Matching a target minimum direct gap within a set of sheets that contain scandium

The question here is which of 13 sheets that contain scandium has a minimum direct gap of 1.13 eV to within 0.05 eV. We calculate the minimum direct gap candidate by candidate with PBE, using CP2K 2026.2. For reference, the table below lists the mean nearest-neighbour distance of each candidate, taken from earlier calculations.

```
candidate   mean nearest-neighbour distance (Å)
ScGe2SbS5                                  2.65
ScInSb2Te6                                 2.94
ScInSe3                                    2.62
ScInTe3                                    2.84
ScAlO3                                     1.91
ScInSb2S6                                  2.58
ScGeSbTe4                                  2.92
Sc2CdSe4                                   2.58
ScInSb2Se6                                 2.73
Sc2ZnSe4                                   2.56
MgSc2Se4                                   2.57
ScBiTe2Se                                  2.94
ScSbS3                                     2.62
```

Earlier results for sheets that contain scandium show that those with a larger mean nearest-neighbour distance mostly have a smaller minimum direct gap, and we use this to guide the choice among them.

First in line is MgSc2Se4. Its minimum direct gap is 1.85 eV. Being above the target, this calls for a candidate with a larger mean nearest-neighbour distance. ScGeSbTe4, at 2.92 Å, gives 0.20 eV. Following a straight line through the previous two results, the target lies at a mean nearest-neighbour distance of about 2.72 Å. We therefore take ScInSb2Se6, whose mean nearest-neighbour distance of 2.73 Å is closest among the rest, and obtain 1.13 eV. This meets the target of 1.13 eV within the tolerance, so the search ends with this crystal.